### Which of the crystals that contain tungsten meets a target minimum direct gap

This search looks for a minimum direct gap of 1.494 eV, within 0.030 eV, among 14 crystals that contain tungsten, calculating one candidate at a time with LDA in GPAW. The geometries used here were relaxed with rev-vdW-DF2 in an earlier step.

Each candidate's mean atomic mass is known in advance and listed below.

| candidate | mean atomic mass (u) |
|---|---|
| WMo2Se6 (P3m1) | 94 |
| WO2 (P6_3/mmc) | 72 |
| W2Mo2Te5S3 (Pm) | 108 |
| W2SeS3 (P2/m) | 90 |
| WMo2S6 (P3m1) | 63 |
| WMoTe4 (C2/m) | 132 |
| HgWSO6 (P-42_1m) | 57 |
| WMoSe4 (P-3m1) | 99 |
| WMoTe2SeS (P3m1) | 108 |
| Cu2WSe2S2 (P2) | 76 |
| WMoO4 (P-6m2) | 57 |
| WMo2O6 (P3m1) | 52 |
| WMo2Te6 (P3m1) | 127 |
| W2Te3Se (C2/m) | 138 |

Within crystals that contain tungsten, earlier results indicate that the minimum direct gap is mostly smaller where the mean atomic mass is higher. This guides which candidate comes next.

The first candidate is WMoSe4, with a minimum direct gap of 1.256 eV. The value falls short of the target, which points to a lower mean atomic mass. Cu2WSe2S2, with 76 u, gives 1.355 eV. Too low, so the search moves to a lower mean atomic mass and takes WO2 (72 u), which yields 1.485 eV. This crystal is the one sought, and the search ends.